This section determines, by calculation with PET-MAD-S 1.6 in UPET 0.3.1, the pressure that gives SiO2 (P3_221) a volume per atom of 10.841 Å³ to within 0.100 Å³. At settings other than 0, 4, 8 and 16 GPa, no runs could be done.

Starting at 0 GPa, one obtains 12.649 Å³. It is known that pressure lowers the volume per atom. With the current value too high, the search therefore moves to 4 GPa, where the result is 11.590 Å³. A straight line through the last two runs reaches the target at about 6.8 GPa. The nearest available setting is 8 GPa, which gives 10.902 Å³. The deviation from the target is now within the tolerance, and the search is concluded.